Finding a target shear modulus among crystals that contain calcium

Using PBE in VASP, we calculate the shear modulus of 9 crystals that contain calcium one at a time until one reaches 95.2 GPa, within 3.0 GPa. The table lists the mean nearest-neighbour distance of every candidate, taken from earlier calculations.

```
candidate          structure  mean nearest-neighbour distance (Å)
CaAs2O6                P-31m                               1.9267
CaHfO3      cubic perovskite                               2.2204
Ca3SnS                 Pm-3m                               2.8768
Rb2CaZnBr6             Fm-3m                               2.9189
CsCaIBr2                Pmma                               3.1404
CaNi2            cubic Laves                               2.6927
Ca4AsPI2                C2/m                               3.0035
CaZrAl2O6             P4/mmm                               1.9846
CaTi2SnO6             P4/mmm                               2.1095
```

Earlier results for crystals that contain calcium show that those with a larger mean nearest-neighbour distance mostly have a lower shear modulus. We use this to guide the choice.

For Ca3SnS, our first candidate, the shear modulus is 28.5 GPa. The value is too low. Next comes CaTi2SnO6, whose mean nearest-neighbour distance of 2.1095 Å is smaller, and it gives 93.5 GPa. CaTi2SnO6 meets the target with 93.5 GPa, after two runs.